Candidates among crystals of the Cu3Au type for a chosen transverse speed of sound

Among 16 crystals of the Cu3Au type, one with a transverse speed of sound of 2.255 km/s (tolerance 0.090 km/s) is sought. The transverse speed of sound is calculated candidate by candidate using PET-OMat-S in UPET 0.3.1.

For reference, the table below lists the volume per atom of every candidate from previous calculations.

```
candidate	volume per atom (Å³)
CoAu3	16.54
AcLa3	38.87
AgRu3	14.63
ScPt3	16.05
NiCu3	11.48
VRu3	13.72
YTl3	27.31
LiAl3	16.25
HfAg3	19.03
LaGa3	22.45
GdTl3	27.93
YNi3	14.22
Fe3Pt	13.06
MnNi3	11.25
FeIr3	13.91
TaCd3	19.92
```

Among crystals of the Cu3Au type, a larger volume per atom has mostly gone with a lower transverse speed of sound in earlier results. The search uses this to pick the next candidate.

Starting with TaCd3, the result is 2.074 km/s. As the result is too low, the search moves to a smaller volume per atom, choosing HfAg3 (19.03 Å³). This gives 1.246 km/s. Against expectation, the value for HfAg3 is further from the target, so the volume per atom is only part of the picture. As the result is too low, the search moves to a smaller volume per atom, choosing MnNi3 (11.25 Å³). This gives 3.257 km/s. On a linear estimate, the target corresponds to a volume per atom near 15.13 Å³. Among the remaining crystals AgRu3 is closest, at 14.63 Å³, and its result is 2.911 km/s. Since this lies above the target, the next candidate is CoAu3, with a larger volume per atom of 16.54 Å³. It gives 1.121 km/s. Drawing a straight line through the two latest results gives a volume per atom of about 15.33 Å³. ScPt3, with 16.05 Å³, is the nearest of those remaining and gives 2.243 km/s. This crystal is therefore the one that was looked for, and no further candidates need checking.